Below, the share of Pb replaced by Sn is varied for CaPb3 (Cu3Au type) until its mean nearest-neighbour distance lies within 0.01 Å of 3.38 Å. The calculations were done in SevenNet with SevenNet-l3i5. Calculations are available only at the following settings: 0, 33.3, 66.7 and 100 %.

At 33.3 %, the first run gives 3.47 Å. Too high. Since one point says nothing about the direction, we make a second run at 0 %, which gives 3.52 Å. Drawing a straight line through the last two results, we expect the target at about 93 %. The run at 100 %, the nearest setting we can use, gives 3.38 Å. This is within the tolerance, so the search stops here.

The runs described so far are summarised below, in the order in which they were made.

| share replaced (%) | mean nearest-neighbour distance (Å) |
|---|---|
| 33.3 | 3.47 |
| 0 | 3.52 |
| 100 | 3.38 |